Which of 13 crystals that contain gold reaches a density of 10.4 g/cm³, within 0.3 g/cm³? To answer this, I computed the density of one candidate at a time with PBE in SIESTA.

The candidates and their known mean atomic masses are shown in the table below.

| candidate | structure | mean atomic mass (u) |
|---|---|---|
| In3Au4Sn | Pmm2 | 156.38 |
| Ag3Au | Cu3Au type | 130.15 |
| InCu2AuSn2 | I4mm | 112.72 |
| InAuS2 | C2/m | 93.98 |
| TiAl8Au3 | C222 | 71.22 |
| K2AuAs | Cmcm | 87.52 |
| Ca6InAu | C2/m | 69.03 |
| Cs2CuAuO2 | C2/m | 93.06 |
| NiAu3Sn4 | P2/m | 140.56 |
| AuBi2 | fluorite | 204.98 |
| Cu2AuPdSn2 | I4mm | 111.32 |
| LuYAuOs | F-43m | 162.77 |
| YAuSn | P6_3mc | 134.86 |

I chose candidates using a trend seen in earlier results for crystals that contain gold: those with a higher mean atomic mass mostly also have a higher density.

1. The first candidate was LuYAuOs, for which I obtained a density of 13.1 g/cm³.
2. The result lies above the target, which calls for a lower mean atomic mass. I took Ag3Au, at 130.15 u, and its calculation gave 12.2 g/cm³.
3. This is too high, so I turned to a crystal with a lower mean atomic mass: Cu2AuPdSn2, whose mean atomic mass is 111.32 u. It gave 10.3 g/cm³.

This agrees with 10.4 g/cm³ within the tolerance, so no further candidates needed to be examined.